Screening crystals of space group C2/m by minimum direct gap

I looked for a crystal among 14 crystals of space group C2/m with a minimum direct gap of 3.57 eV within 0.20 eV, calculating one candidate at a time with PBEsol+D3(BJ) in GPAW. The crystal structures had been relaxed with PBE+D3(BJ) before these calculations.

The table gives the known mean atomic mass of each candidate.

```
candidate     mean atomic mass (u)
Sb2S3                         67.9
InS                           73.4
Mg2ZnCl6                      36.3
AlBr3                         66.7
InAgCl4                       60.7
LiBiCl4                       59.6
InAuCl4                       75.6
Bi2Sb4Te3Se6                 117.4
CaMg2Cl6                      33.5
Cd2HgCl6                      70.9
Li2P3                         21.4
ZnCd2Cl6                      55.9
As2Se3                        77.4
SbBr3                         90.4
```

In earlier results for crystals of space group C2/m, the minimum direct gap was mostly smaller where the mean atomic mass was higher. I took this as the guide for the search. For As2Se3, the first candidate, the result is 0.58 eV. Since the value is too low, the next choice is CaMg2Cl6, whose mean atomic mass is lower at 33.5 u. The result is 4.96 eV. The linear estimate from the last two results is a mean atomic mass of about 47.4 u. The closest remaining candidate is ZnCd2Cl6, at 55.9 u, giving 3.62 eV. That meets the target of 3.57 eV, and the search stops after three runs.